Adjusting the biaxial strain in the (0001) plane to obtain a chosen minimum direct gap for WMoSe2S2 (P-6m2)

To find the biaxial strain in the (0001) plane at which WMoSe2S2 (P-6m2) has a minimum direct gap of 1.02 eV, within 0.01 eV, a series of PBE+D3(BJ) calculations was run in the unnamed code. Runs can be performed at -1, -0.5, 0, +0.5 and +1 %, and at no settings in between.

At −1 %, the first calculation gives a value of 1.30 eV.

The opening run sat at one end of the available settings, and the value it produced was too high. The remaining candidates all lie on one side, so 0 % comes next. Its result is 1.16 eV.

A linear estimate from the last two results places the target near +1.00 %, so the next run is at +1 %, the closest available setting. It yields 1.02 eV.

This meets the target of 1.02 eV within the tolerance, so the search stops after three runs.